# Finding a crystal with a set ionisation energy among films with (100) faces

The question was which of 9 films with (100) faces has an ionisation energy of 9.15 eV, within 0.20 eV. We calculated the ionisation energy for one candidate at a time with HSE06@PBE in GPAW. We did not relax the structures again. They had been relaxed earlier with PBE. Each candidate's band gap had been calculated earlier. These values are given below.

```
candidate,crystal structure,film,band gap (eV)
Na5I2Cl3(100),C2/m,18.4 Å,4.461
AlIn2As3(100),I-4m2,4.3 Å,2.194
Ga2AsP(100),Pmn2_1,7.9 Å,2.206
HfO2(100),P4_2/mnm,9.7 Å,5.979
Sr2MgB2O6(100),C2/m,8.0 Å,4.771
Si3Pb2C5(100),C2,15.0 Å,1.429
Si2SO3(100),–,"8 Å, S at the surface",1.688
HfSnO4(100),P-42_1m,4.8 Å,3.890
Al4GaAs5(100),Imm2,6.1 Å,0.924
```

The choice followed earlier results for films with (100) faces, in which a larger band gap was mostly accompanied by a higher ionisation energy.

A first calculation for Si3Pb2C5(100) gave 4.39 eV. The value was below the target. We moved to a larger band gap and took HfO2(100) (5.979 eV), which gave 8.98 eV. This was the crystal we were looking for, so the search ended after two runs.